### The net spin moment per atom of crystals that contain lithium and a search for a target value

There are 10 crystals that contain lithium to choose from, and the one wanted has a net spin moment per atom of 0.293 μB, to within 0.030 μB. Its net spin moment per atom is found by calculations with PBEsol in FLEUR MaX-R8.1, done for one candidate after another. For the relaxation of the crystal structures, PBE was used, a different method from the one behind these values.

From previous calculations, the density of states near the Fermi level is known for all of the candidates. These values are collected in the table.

```
candidate,structure,DOS within 0.2 eV of the Fermi level (states/eV per atom)
LiSmHg2,Heusler,2.8
K2LiFeH6,P4/mmm,0.5
LiFeH4,Cmmm,0.4
Li2FeTe2,P-4m2,1.0
LiCeBi,half-Heusler,3.1
Li3Fe,Cu3Au type,1.4
LiTiPbH6,F-43m,0.4
LiNdHg2,Heusler,2.3
Li2FeIrO4,R-3m,0.6
LiErHg2,Heusler,4.6
```

The choice of candidates was guided by a trend seen in earlier results for crystals that contain lithium: those with a higher density of states near the Fermi level mostly have a larger net spin moment per atom.

Starting with LiCeBi, the net spin moment per atom comes out as 0.438 μB. Since the result is above the target, a crystal with a lower density of states near the Fermi level is chosen next. This is LiSmHg2, whose density of states near the Fermi level is 2.8 states/eV per atom, and it gives 1.540 μB. Here the rule of thumb fails, because the result for LiSmHg2 moved away from the target. The density of states near the Fermi level alone does not decide the outcome, so the search continues. Since the result is above the target, a crystal with a lower density of states near the Fermi level is chosen next. This is LiFeH4, whose density of states near the Fermi level is 0.4 states/eV per atom, and it gives 0.281 μB. With 0.281 μB, LiFeH4 is close enough to 0.293 μB, and the search ends after three runs.